Among 16 films that contain arsenic, which one has an electron affinity of 4.651 eV? The tolerance is 0.050 eV. Candidates are calculated one after another with HSE06@PBE in GPAW 26.7.0. The crystal structures were relaxed beforehand with PBEsol.

Earlier calculations give the band gap for every candidate. The following table lists them.

```
candidate           crystal structure                     film  band gap (eV)
Ga2In2Sb3As(11-20)                  –   9 Å, As at the surface            1.5
AlGa2As3(100)                    Imm2                    6.0 Å            0.8
Ga4Sb2AsP(010)                     Cm                   10.3 Å            1.2
GaIn3As2P2(010)                    Cm                    4.2 Å            2.3
MgSiAs2(110)                    I-42d                    6.3 Å            0.9
Al2GaAs3(11-20)                  P3m1                    6.0 Å            0.9
AlGa3As2P2(010)                    Cm                    7.9 Å            1.8
AlGa4InAs6(010)                    Cm                    6.1 Å            0.8
Al2AsP(010)                    Pmc2_1                    6.8 Å            2.1
AlGa4As5(100)                    Imm2                    4.0 Å            2.3
Al6SbAs3P2(10-10)                P31m                   12.0 Å            2.2
Ga5Sb2As3(110)                      –  10 Å, Sb at the surface            0.9
AlGa2As2P(010)                   Imm2                   17.8 Å            1.5
GaBSbAs(11-20)                    R3m                    7.7 Å            1.2
AlGa2In3As3P3(010)                 Cm                   18.3 Å            1.4
AlGa2AsP2(11-20)                 P3m1                    3.9 Å            2.6
```

Earlier results for films that contain arsenic show that those with a larger band gap mostly have a smaller electron affinity. This trend guides the choice of candidates.

We start with Ga4Sb2AsP(010). The calculation gives 3.908 eV. Too low, so we move to a smaller band gap. The candidate is AlGa2As3(100), at 0.8 eV. The calculation yields 4.668 eV. This crystal fulfils the target of 4.651 eV. The search is complete.